# Protocol: setting the volume per atom of NbAl10W (P312) through the biaxial strain in the (0001) plane

At which biaxial strain in the (0001) plane does the volume per atom of NbAl10W (P312) reach 16.221 Å³, within 0.040 Å³? This is answered by calculations with PBE in VASP. Within this protocol, a run can be made at each of -1.5, -0.75, 0, +0.75 and +1.5 %, and at no setting outside this list.

We begin at 0 %, which yields 15.889 Å³. The present result is too low, and stretching a crystal usually gives it more volume. This points to +1.5 % as the next setting. There the value comes out at 16.236 Å³. The result lies close enough to the target of 16.221 Å³, and the search stops after two runs.